In this exercise we search among 12 crystals of three elements for one whose net spin moment per atom is 1.23 μB within 0.08 μB. Each candidate is calculated in turn with SCAN in VASP 6.6.1. We start from structures that had already been relaxed with PBE.

The table below lists, for each candidate, the density of states near the Fermi level obtained in earlier calculations.

```
candidate  structure  DOS within 0.2 eV of the Fermi level (states/eV per atom)
MnFe2Co         Pmmm                                                       0.94
Fe5NiRh4        P4/m                                                       0.86
FeWSn2          P2_1                                                       0.52
AlCo2Cu2      I4/mmm                                                       0.27
TaVSe5            Pm                                                       0.44
Fe2NiRu       P4/mmm                                                       1.07
Al2CoNi       P4/mmm                                                       0.35
MnNi2Pd       I4/mmm                                                       0.93
CoNi2Cu3        Pmmm                                                       0.69
TaCrCo          P3m1                                                       0.77
FeAuIr6       P4/mmm                                                       1.09
TiCo4W         F-43m                                                       0.79
```

Among crystals of three elements, earlier results show that a higher density of states near the Fermi level mostly goes with a larger net spin moment per atom. This trend helps us decide which candidate to try next.

Beginning with CoNi2Cu3, we find 0.48 μB. That falls short, so we pick a candidate with a higher density of states near the Fermi level, namely MnNi2Pd (0.93 states/eV per atom), which yields 1.38 μB. A linear estimate from the last two points places the target at a density of states near the Fermi level of roughly 0.89 states/eV per atom. We therefore take Fe5NiRh4 (0.86 states/eV per atom), the nearest of those left, and obtain 2.11 μB. With Fe5NiRh4 the value moved the wrong way, which shows that the density of states near the Fermi level is not the only thing that matters. We carry on. Since the result is too high, we choose TaCrCo, whose density of states near the Fermi level of 0.77 states/eV per atom is lower. The calculation gives 1.27 μB. This crystal is therefore the one we were looking for.